We search for the biaxial strain in the (0001) plane that sets the minimum direct gap of AlGa5N6 (P3m1) to 3.352 eV within 0.020 eV. Each run uses HSE06@PBE in GPAW. We used structures relaxed previously with PBEsol. Calculations are available only at -2.4, -1.2, 0, +1.2 and +2.4 %.

At 0 %, the first calculation yields 3.473 eV. The first value is too high. To learn which way to move, we run at -1.2 %. This gives 3.542 eV. Fitting a straight line to the last two points gives roughly +2.1 %. The nearest setting we can use is +2.4 %. It returns 3.157 eV.

The values at 0 % and +2.4 % lie on either side of the target. A run at +1.2 % in between yields 3.357 eV. The target, 3.352 eV, is thus met within the tolerance. In total the search took four runs. Interpolating the runs, we estimate that +1.23 % would give exactly 3.352 eV.